The task: find the biaxial strain in the (10-10) plane at which MoSiC2 (R3m) has an in-plane stress of 7.4 GPa, within 0.9 GPa. We use PBE in VASP for each run. The calculations can be done at -2.4, -1.2, +1.2 and +2.4 %. No other settings are available.

The first try is at -1.2 %, and it gives -4.9 GPa. With the value too low, we look to what we know: more stretching needs more tensile stress. This points to +2.4 %, which gives 9.3 GPa. The target is somewhere between the runs at -1.2 % and +2.4 %. We pick +1.2 % from that range. The result is 4.8 GPa. Here the search ends without a match. Between the neighbouring settings +1.2 % and +2.4 %, the results bracket 7.4 GPa. Neither is close enough. The closer one is +2.4 %, at 9.3 GPa. A straight-line estimate puts the target at roughly +1.9 %.

For reference, the table collects every run described so far. They appear in the order they were made.

```
strain (%),in-plane stress (GPa)
-1.2,-4.9
2.4,9.3
1.2,4.8
```